## Adjusting the pressure to set the band gap of Y2AlIn2N5 (Imm2)

For Y2AlIn2N5 (Imm2), we search for the pressure that brings the band gap to 1.43 eV within 0.02 eV. Each run is a PBE calculation in VASP. Only the settings 0, 3, 6 and 9 GPa can be computed, and the search is restricted to these values.

We start at 0 GPa and obtain 1.32 eV.

Since the first run, at the very edge of the range, fell short of the target, the search could only move one way. The run at 3 GPa followed and returned 1.43 eV. That is close enough to the target of 1.43 eV, and the search stops after two runs.